Task: among 13 crystals of four elements, find one with a maximum zone-centre phonon frequency without LO shift of 733.55 cm⁻¹, within 30.00 cm⁻¹. Each candidate is calculated separately with MACE-MPA-0 in MACE.

Before starting, look at the mean nearest-neighbour distance of the candidates, which earlier calculations provide:

```
candidate     structure  mean nearest-neighbour distance (Å)
Hf2ZnCuO6            R3                               2.0529
Mg2SiH2O5          Imm2                               1.4744
Ti4FeCoIr2         R-3m                               2.6279
Cd2SiSnN4            Pc                               1.9693
BaHfAl2O6         I-42m                               2.0389
LiTlSnAs2         P-4m2                               2.8357
AlIn5As5N            Pm                               2.4802
Al2Co3Ni2Cu3         Pm                               2.4735
ZrTiMoC          P6_3mc                               2.3326
Ba2LaAg3O7         Pmmm                               2.2463
La3Al2FeO9       P4/mmm                               2.0692
CdPb3Te2S2       P4/mmm                               3.0869
AlCuSi2O6          C2/c                               1.6605
```

In earlier results for crystals of four elements, crystals with a larger mean nearest-neighbour distance mostly show a lower maximum zone-centre phonon frequency without LO shift. That is the rule used here to select candidates.

Starting with CdPb3Te2S2, the result is 161.50 cm⁻¹. Too low. A smaller mean nearest-neighbour distance is needed, so LiTlSnAs2 (2.8357 Å) is next, giving 266.71 cm⁻¹. From a linear estimate based on the last two results, the target lies near a mean nearest-neighbour distance of 1.7211 Å. We take AlCuSi2O6 (1.6605 Å) and get 1122.76 cm⁻¹. A straight line through the last two results puts the target at a mean nearest-neighbour distance of about 2.1948 Å. Among the candidates left, Ba2LaAg3O7 comes nearest (2.2463 Å), and it gives 596.46 cm⁻¹. Next, a linear estimate from the last two results gives a mean nearest-neighbour distance of about 2.0937 Å, so La3Al2FeO9 (2.0692 Å) is calculated. It gives 654.68 cm⁻¹. The last two results, joined by a straight line, point to a mean nearest-neighbour distance of about 1.8293 Å. Of those left, Cd2SiSnN4 with 1.9693 Å is nearest. It yields 749.95 cm⁻¹. Here the search ends, since this is the crystal we wanted.